Searching crystals of the Cu3Au type for a given bulk modulus

This section looks for one among 12 crystals of the Cu3Au type with a bulk modulus of 278 GPa, within 9 GPa. Candidates are calculated one at a time with PBEsol in VASP. The table below lists the mean nearest-neighbour distance of each candidate. These values come from earlier calculations.

```
candidate	mean nearest-neighbour distance (Å)
ZrZn3	2.83
Ag3Sb	2.97
FeRu3	2.62
Mg3Cd	3.11
Zn3Au	2.75
ZrCd3	3.07
Al3Pb	3.08
Ti3Ag	2.85
AuRh3	2.73
Zn3Ni	2.60
ZrHg3	3.09
Mn3Pd	2.53
```

Earlier work on crystals of the Cu3Au type gives a rule. A larger mean nearest-neighbour distance mostly means a lower bulk modulus. The search follows this rule.

1. The first calculation is for Ti3Ag. Its bulk modulus is 126 GPa.
2. The value is too low. So the search moves to a smaller mean nearest-neighbour distance. The next candidate is Zn3Ni (2.60 Å), which gives 136 GPa.
3. This falls short of the target. The next crystal, Mn3Pd, has a smaller mean nearest-neighbour distance of 2.53 Å. Its result is 272 GPa.

The value is close enough to 278 GPa. This crystal is therefore the answer.